# A worked example: biaxial strain in the (001) plane and the mean nearest-neighbour distance of HfTeF2 (P4/mmm)

The task is to find the biaxial strain in the (001) plane at which HfTeF2 (P4/mmm) has a mean nearest-neighbour distance of 2.284 Å. A result within 0.003 Å counts. We use PET-MAD-S 1.6 in UPET 0.3.1. The answer must come from the settings we can actually run. Those are -2, -1, 0, +1 and +2 %, and only those.

We begin with a run at 0 %. It returns 2.254 Å. Physics tells us that stretching a crystal usually moves its atoms apart. The value is too low, so we step to +1 %. The result is 2.270 Å. From a straight line through the last two results, we expect the target near +1.9 %. The nearest setting on offer is +2 %. There we get 2.286 Å. This is close enough to the target of 2.284 Å. We stop here.